Searching crystals of space group F-43m for a target band gap

The target is a band gap of 2.461 eV, within 0.300 eV, and the candidates are 11 crystals of space group F-43m. Calculations with GLLB-SC in GPAW are run for one candidate after another. The calculations start from structures that were relaxed earlier with PBE.

The mean atomic mass of each candidate is already known and is listed below.

```
candidate,mean atomic mass (u)
Cd2SeS,83.96
Y4MgZnSe8,76.93
KClO4,23.09
CsClO4,38.73
MoSBr,69.30
CsRbPtCl6,69.57
SiGe5N8,35.95
AlCo4CuSe8,68.43
TlClO4,50.64
ZnSO4,26.91
KSrHfBiO6,61.02
```

Previous results for crystals of space group F-43m point to a common trend, in which candidates with a higher mean atomic mass mostly have a smaller band gap. This trend is used to pick the next candidate. Starting with ZnSO4, the calculated band gap is 7.626 eV. To bring the value down, the next candidate should have a higher mean atomic mass. The choice is KSrHfBiO6, at 61.02 u, which gives 3.020 eV. By a straight line through the two latest results, the target lies near a mean atomic mass of 65.16 u. So next is AlCo4CuSe8, at 68.43 u: 0.430 eV. The search ends here without a match. Judging by the results so far and the rule that guided the search, the wanted crystal should have a mean atomic mass between 61.02 u and 68.43 u, yet none of the untried candidates falls in that range. The closest result came from KSrHfBiO6, at 3.020 eV.